**The hunt through crystals of space group Pmm2 that contain phosphorus for a given shear modulus**

Among 11 crystals of space group Pmm2 that contain phosphorus, we look for one whose shear modulus is 31.8 GPa, give or take 1.0 GPa, using PET-OMAD-S in UPET 0.3.1 to calculate one candidate after another. The table shows the formation energy for every candidate, taken from earlier calculations.

| candidate | formation energy (eV/atom) |
|---|---|
| Al3InAs3P | −0.387 |
| Cd3AsP | 0.037 |
| Ga6Sb3AsP2 | −0.204 |
| TaNb3P4 | −1.084 |
| Al4SbP2N | −0.499 |
| AlIn3Sb2P2 | −0.135 |
| Al2InAuP4 | −0.213 |
| In4As3P | −0.197 |
| Al4Sb3P | −0.198 |
| GaInAsP | −0.254 |
| AlIn3Sb3P | −0.092 |

Within crystals of space group Pmm2 that contain phosphorus, earlier results link a higher formation energy to a lower shear modulus in most cases. That link steers the choice. First up is AlIn3Sb2P2, which gives 23.5 GPa. The value is below the target, so the next choice is GaInAsP, with a lower formation energy of −0.254 eV/atom, and it gives 32.1 GPa. That matches the target of 31.8 GPa within the tolerance, so the search ends with this crystal.